Target: effective electron mass of 0.165 mₑ, tolerance 0.030 mₑ. Candidates: 13 crystals that contain selenium. Method: PBE+D3(BJ). Program: Quantum ESPRESSO. Calculations are made one candidate at a time. Earlier calculations give the following values of minimum direct gap for the candidates.

\begin{tabular}{lrr}
\hline
candidate & structure & minimum direct gap (eV) \\
\hline
Bi2TeSe2 & R-3m & 0.53 \\
LiSe2ClO2 & Imm2 & 0.91 \\
ZnSnSe2 & R3m & 0.72 \\
AlInSe3 & Cm & 1.27 \\
Al8Te3Se3S2 & Pm & 0.92 \\
Sn2Se3S & P-3m1 & 0.85 \\
GaIn3Se3S & P3m1 & 0.46 \\
BiSbTeSe2 & R-3m & 0.31 \\
AlPSe4 & I222 & 1.28 \\
LiAlSe2 & R-3m & 2.00 \\
Zn5Se3S2 & I-4m2 & 1.56 \\
Ga4In4Se7S & P3m1 & 0.46 \\
HgPbSe2 & R3m & 0.74 \\
\hline
\end{tabular}

Earlier results for crystals that contain selenium show that those with a larger minimum direct gap mostly have a larger effective electron mass. This guides the choice of candidates. The first candidate is GaIn3Se3S. Its effective electron mass is 0.087 mₑ. The value is too low. Bi2TeSe2, with its larger minimum direct gap of 0.53 eV, is calculated next and yields 0.117 mₑ. To raise the result, HgPbSe2 is chosen, whose minimum direct gap is larger (0.74 eV). Its value is 0.953 mₑ. The value is too high. ZnSnSe2, with its smaller minimum direct gap of 0.72 eV, is calculated next and yields 0.342 mₑ. Search terminated without result. From the results so far and the search rule, the sought crystal should have a minimum direct gap between 0.53 eV and 0.72 eV. None of the untried candidates falls in this interval. Closest value obtained: 0.117 mₑ, for Bi2TeSe2.